Calculations with UPET 0.3.1 at the PET-OMAD-S level were carried out candidate by candidate to find which of 15 crystals that contain iridium has a bulk modulus of 159.50 GPa within 8.00 GPa. The volume per atom of each candidate is known from earlier calculations and is listed in the following table.

```
candidate     structure  volume per atom (Å³)
CdAgIrSn           P2_1                  18.2
PtIr3        Cu3Au type                  14.3
HfTlIrRu          F-43m                  16.8
IrSbS             P2_13                  18.2
AlCuIr     half-Heusler                  14.9
IrSbS            Pmn2_1                  19.0
PdIr               Pmmm                  14.2
TiAgIr2          P4/mmm                  14.6
PdIr3        Cu3Au type                  14.1
LaIr2Si2         I4/mmm                  17.3
TiIr3            I4/mmm                  14.1
NiIr3Si8          Pm-3m                  14.6
IrWO4              Cmmm                  11.0
CuIr3             P-6m2                  13.6
Al4RhIr3          Im-3m                  13.3
```

The choice among the candidates is guided by earlier results for crystals that contain iridium, in which a larger volume per atom mostly came with a lower bulk modulus.

We began with HfTlIrRu, whose bulk modulus comes out as 203.11 GPa.

Being too high, this led us to a candidate with a larger volume per atom, namely IrSbS (P2_13) (18.2 Å³), for which the calculation gives 148.89 GPa.

As the result is too low, LaIr2Si2 was taken next because of its smaller volume per atom, 17.3 Å³, and it gives 154.02 GPa.

As this value agrees with 159.50 GPa within the tolerance, this is the crystal sought, and the search ends here.